Here's the question. At what pressure does the mean nearest-neighbour distance of TiCu (WC type) reach 2.6268 Å, within 0.0040 Å? We answer it with PBEsol calculations in Quantum ESPRESSO 7.5. The choices are 0, 2.5, 5, 7.5 and 10 GPa. Those are the only settings we can run.

Start with 0 GPa. It comes out at 2.6489 Å. Our value is too high. Because pressure usually brings the atoms closer together, the next step is 5 GPa. It gives 2.6098 Å. The straight line through the last two results reaches the target near 2.8 GPa. So next is 2.5 GPa, the closest we have. That gives 2.6272 Å. This one is within the tolerance. So we are finished. It took three runs.